This search looks for a density of states near the Fermi level of 0.456 states/eV per atom, within 0.040 states/eV per atom, among 10 crystals that contain nickel, calculating one candidate at a time with r2SCAN in Quantum ESPRESSO 7.5. The crystal structures were relaxed beforehand with PBEsol. For guidance, the mean atomic mass of each candidate is given here.

| candidate | mean atomic mass (u) |
|---|---|
| Mn2FeNi (P4mm) | 56.10 |
| NiRu5 (P-6m2) | 94.01 |
| Co2NiPt (P4/mmm) | 92.91 |
| BeNi (CsCl type) | 33.85 |
| Ni3Pt2RuSi3 (Amm2) | 83.51 |
| ZrNi2PtSi4 (Pm) | 64.50 |
| YNiO3 (R-3c) | 39.12 |
| NiPtIr2 (P3m1) | 159.55 |
| NiPdPtRu (Pmmm) | 115.32 |
| Co2NiPtSi4 (Pm) | 60.50 |

Among crystals that contain nickel, earlier results link a higher mean atomic mass to a higher density of states near the Fermi level in most cases. The search uses this.

Candidate one is NiRu5, at 0.896 states/eV per atom. Since the result lies above the target, Mn2FeNi comes next, with a lower mean atomic mass of 56.10 u. Its value is 0.925 states/eV per atom. Against the rule of thumb, Mn2FeNi lands further from the target. The mean atomic mass alone does not decide the outcome, and the search continues. A lower mean atomic mass should lower the result, so BeNi (33.85 u) follows and gives 0.452 states/eV per atom. That matches the target of 0.456 states/eV per atom, so this is the crystal sought. The search ends after three runs.